**Searching crystals that contain boron for a chosen elastic constant C33**

Our target is an elastic constant C33 of 372.17 GPa, with a tolerance of 10.00 GPa, somewhere among 9 crystals that contain boron. We calculate the candidates one by one with PET-OMAD-S in UPET.

Earlier calculations have already provided the formation energy of these candidates. They are listed here.

```
candidate	structure	formation energy (eV/atom)
ScAlB2N4	R3m	-0.9702
MoB	I4_1/amd	-0.5574
GaBN2	P-4m2	-0.6653
GaB3Sb2N2	P3m1	0.3784
InBPN	P3m1	-0.1954
SrHfB4C4	P4/m	-0.2393
Sc2AlBN4	P4/mmm	-0.8343
AgBS2	R3m	-0.0134
AlB5Sb6	P3m1	0.3659
```

Among crystals that contain boron, a higher formation energy has mostly gone with a lower elastic constant C33 in earlier results, and the search uses this to choose the next candidate. The first candidate is AlB5Sb6, and its elastic constant C33 comes out as 188.54 GPa. The result is below the target. We move to a crystal with a lower formation energy, SrHfB4C4 at −0.2393 eV/atom, and obtain 218.55 GPa. Too low, so we choose a lower formation energy. The next candidate is Sc2AlBN4 (−0.8343 eV/atom), which gives 369.97 GPa. That settles it after three runs: this crystal is the one we were looking for.